To find the biaxial strain in the (001) plane that gives NbC (rock salt) a mean nearest-neighbour distance of 2.217 Å within 0.001 Å, I ran a series of r2SCAN calculations with the unnamed plane-wave code. I could run the calculations only at the following settings: 0, +1, +2 and +3 %.

A first run at 0 % resulted in 2.241 Å. At the extreme setting used first, the result came out too high. This left settings on one side only, and the following run, at +1 %, gave 2.233 Å. The last two runs, joined by a straight line, point to about +3.0 %. I therefore calculated at +3 % and obtained 2.217 Å. Since this value lies within the tolerance, no further runs were needed, and the search took three runs in total.